### Target Debye temperature for YSb (rock salt): search over share of Y replaced by Sc

At which share of Y replaced by Sc does the Debye temperature of YSb (rock salt) reach 279.7 K, within 2.0 K? We answer this with PBEsol calculations in VASP. Runs are possible only at 0, 25, 50, 75 and 100 %, so the answer is limited to these settings.

We start at 100 % and obtain 296.2 K. Run one was made at the edge of the available settings. Its value was too high, which leaves settings on one side only. Setting 75 % comes next and gives 286.4 K. From the last two runs, a linear estimate gives 58 %. At 50 %, the closest available setting, the result is 279.6 K. With this, the target is met and the search is complete.

Table of runs to date, in the order performed:

```
share replaced (%)  elastic Debye temperature (K)
100                                         296.2
75                                          286.4
50                                          279.6
```